### Setting the biaxial strain in the (001) plane to reach a target volume per atom in Ta2O5 (Pmmn)

Using CHGNet 0.3.0 in the chgnet package, we searched for the biaxial strain in the (001) plane at which Ta2O5 (Pmmn) has a volume per atom of 14.050 Å³, within 0.010 Å³. Only -1.5, -1, -0.5 and 0 % are available as settings for the runs.

At 0 %, the result is 14.165 Å³. The current result is too high. Because stretching a crystal usually gives it more volume, the search moved to -1 %, which gave 13.967 Å³. From a straight line through the last two results, the target lies at about -0.58 %. At -0.5 %, the closest setting, the value is 14.049 Å³. The result is close enough to 14.050 Å³, so no further runs were needed.